**Locating the share of In replaced by Al at which In3P2N (Pm) reaches a target volume per atom**

Calculations with MACE-MPA-0 in MACE determine at which share of In replaced by Al the volume per atom of In3P2N (Pm) comes to 19.876 Å³ within 0.300 Å³. The available settings are limited to 0, 33.3, 66.7, 83.3 and 100 %.

The first run, at 66.7 %, gives 18.384 Å³.

The result lies below the target, so we probe 33.3 % to see which way the value moves. This run gives 19.987 Å³.

This value is within the tolerance, which ends the search.